We look for a band gap on the k-point mesh of 0.5 eV, within 0.1 eV, among 11 crystals that contain tin, calculating one candidate at a time with PBE+U in VASP. A gap below 0.1 eV counts as zero.

Earlier calculations give the volume per atom of each candidate:

```
candidate     structure  volume per atom (Å³)
CaNi3Sn4O12        Im-3                 11.82
Sr2FeSn2O7      P-42_1m                 17.62
Sr5CoSn3O12          Cm                 14.79
CsCrSn3O8            Cm                 14.13
Mn2SnPb2O8           C2                 16.61
GdPd2Sn3           Pbcm                 22.55
Eu3GaSn2Sb         Cmce                 34.01
Li4Co3Sn5O16         Cm                 11.52
Sr3Eu2Sn2As6       Pbam                 29.44
Cr2SnO6            Aea2                 10.09
Sr3Eu2Sn2P6        Pbam                 27.05
```

In earlier results for crystals that contain tin, the band gap on the k-point mesh mostly falls as the volume per atom rises, so a larger volume per atom points to a smaller band gap on the k-point mesh. This guides our choice. Candidate one is Eu3GaSn2Sb, and its band gap on the k-point mesh is 0.0 eV. That is too low, so the next crystal should have a smaller volume per atom: Sr3Eu2Sn2P6, with 27.05 Å³. It gives 0.1 eV. The result is below the target, so we move to a smaller volume per atom. The crystal GdPd2Sn3, at 22.55 Å³, gives 0.0 eV. Against the rule of thumb, GdPd2Sn3 took us away from the target. The volume per atom alone does not decide the result, so the search goes on. Since the value is too low, the next candidate has a smaller volume per atom: Mn2SnPb2O8 with 16.61 Å³, giving 0.7 eV. Draw a straight line through the last two results: it reaches the target at a volume per atom of about 18.31 Å³. Among those left, Sr2FeSn2O7 with 17.62 Å³ is nearest. Its result is 0.4 eV. So this is the crystal we wanted, found after five runs.